Question: which of 11 crystals that contain gallium has a transverse speed of sound of 3.322 km/s, within 0.080 km/s? The transverse speed of sound is calculated with SevenNet-0+D3(BJ) in SevenNet 0.13.0, one candidate at a time.

Earlier calculations give the mean nearest-neighbour distance of each candidate:

```
candidate      structure  mean nearest-neighbour distance (Å)
Al3Ga4As7             C2                                2.451
AlGa4As5             R3m                                2.455
GaN             wurtzite                                1.953
YGa2InO6           P-3m1                                2.007
AlGaSbAs            P3m1                                2.525
ScGa2BiO6             R3                                2.008
SrCa2Ga3Ge3H3         R3                                2.101
AlGaIn2Se6         P-6m2                                2.567
AlGaCu2O4          P-3m1                                1.888
ScAlGa2O6             R3                                1.927
AlGaBP3               Pm                                2.138
```

For crystals that contain gallium, earlier results suggest that the transverse speed of sound is mostly lower where the mean nearest-neighbour distance is larger, so the choice follows the mean nearest-neighbour distance.

1. The first candidate, ScGa2BiO6, gives 2.959 km/s.
2. To go up, the next choice is ScAlGa2O6, whose mean nearest-neighbour distance of 1.927 Å is smaller. It gives 4.091 km/s.
3. The linear estimate from the last two results is a mean nearest-neighbour distance of about 1.982 Å. The closest remaining candidate is YGa2InO6, at 2.007 Å: 3.248 km/s.

The result meets the target of 3.322 km/s, which ends the search with this crystal.